A crystal with a wanted density of states near the Fermi level among crystals of space group P4/mmm

Problem: which of 12 crystals of space group P4/mmm has a density of states near the Fermi level of 1.06 states/eV per atom, within 0.03 states/eV per atom? The density of states near the Fermi level is calculated for one candidate at a time with PBEsol in CP2K. We start from the mean atomic mass, which is known for all candidates:

| candidate | mean atomic mass (u) |
|---|---|
| Al3NiCu2 | 44.46 |
| NbCo2Ru | 77.96 |
| CdSb | 117.09 |
| GaBiN2 | 76.68 |
| Pt7Rh | 183.56 |
| NiRuGe2 | 76.26 |
| NiCu2Pt | 95.22 |
| Al2CoNi | 42.90 |
| Co2AuSn | 108.39 |
| NbCo2Rh | 78.42 |
| AlRu2W | 103.24 |
| Sr2NbSbO6 | 48.59 |

For crystals of space group P4/mmm, a higher mean atomic mass mostly goes with a higher density of states near the Fermi level, as earlier results show. We use this to choose.

Starting with GaBiN2, the calculation gives a density of states near the Fermi level of 0.26 states/eV per atom.

To bring the value up, the next candidate has a higher mean atomic mass: Pt7Rh (183.56 u). It returns 1.05 states/eV per atom.

Since this crystal meets the target, the search is complete after two runs.